For NaNiSe2 (C2/c), the volume per atom depends on biaxial strain in the (001) plane. The aim is a value of 20.86 Å³, within 0.04 Å³. The calculations are done with PBEsol in VASP. The settings at which a calculation may be performed are restricted to -2, -1, 0, +1 and +2 %.

The first result is 20.66 Å³. It comes from the run at 0 %. So far the result was too low. It is known that stretching a crystal usually gives it more volume. That pointed to +1 % as the next setting. The run gave 20.88 Å³. The target is 20.86 Å³, and this is within the tolerance. We stop here.